## Matching a required minimum direct gap within crystals of four elements

This section searches 11 crystals of four elements for a minimum direct gap of 2.539 eV ± 0.100 eV. Calculations use PBEsol in GPAW with local orbitals, one candidate at a time. Crystal structures were relaxed with PBE before these calculations.

Mean atomic mass is already known for each candidate:

| candidate | structure | mean atomic mass (u) |
|---|---|---|
| ScTaPb2O6 | Amm2 | 74 |
| BeCdSi2P4 | I-4 | 38 |
| GaInTl2Se4 | I-42m | 114 |
| AlGa2As2P | P3m1 | 58 |
| AlGa6As5P2 | Cm | 63 |
| ZrSiGe2O8 | P-1 | 33 |
| LiScAs2O7 | C2 | 29 |
| MgCd2Te2Se | P3m1 | 97 |
| Ge2CSO | Cc | 41 |
| MgZrB2O6 | R-3 | 23 |
| Sc2BeP2Te | P-6m2 | 48 |

The choice of the next candidate follows a trend seen in earlier results for crystals of four elements: a higher mean atomic mass mostly comes with a smaller minimum direct gap. First calculated: MgCd2Te2Se, with a minimum direct gap of 0.409 eV. The result falls short of the target. The next choice, Sc2BeP2Te, has a lower mean atomic mass of 48 u and gives 1.255 eV. The value is too low. LiScAs2O7, whose mean atomic mass is lower at 29 u, is calculated next and gives 3.487 eV. Linear estimate from the last two results: mean atomic mass ≈ 37 u. Nearest remaining candidate: BeCdSi2P4 (38 u), result 1.417 eV. A straight line through the last two results puts the target at a mean atomic mass of about 33 u. Of the candidates left, ZrSiGe2O8 comes nearest, at 33 u, and it gives 1.828 eV. The search ended without a match. Based on the results so far and the rule that guided the search, the wanted crystal should have a mean atomic mass between 29 u and 33 u. None of the untried candidates lies in that range. The closest result was that of ZrSiGe2O8, at 1.828 eV.